At which biaxial strain in the (10-10) plane does the minimum direct gap of SiO2 (P6_222) come to 8.04 eV, within 0.02 eV? I used mBJ calculations in VASP to find out. Before the calculations, the crystal structures had been relaxed with PBEsol. Calculations are possible at -2.4, -1.2, 0, +1.2 and +2.4 % only, and at no other setting.

My first run was at 0 %, and the result is 8.38 eV. Too high, but from one run alone I could not tell which way to move. A second run at +2.4 % gives 8.04 eV. That result lies close enough to the target of 8.04 eV, and the search stops after two runs.